The question is which biaxial strain in its plane gives HfSn2Se2S4 (single layer) a band gap of 0.60 eV, to within 0.01 eV, and it is answered by PBE calculations in VASP. Here the available settings are -2.4, -1.2, 0, +1.2 and +2.4 %, and results exist for no others.

Starting at 0 %, the result is 0.68 eV.

This is too high, and with a single run it is not clear which way to go, so a second run is made at -2.4 %. It gives 0.60 eV. That is close enough to the target, and the search is complete after two runs.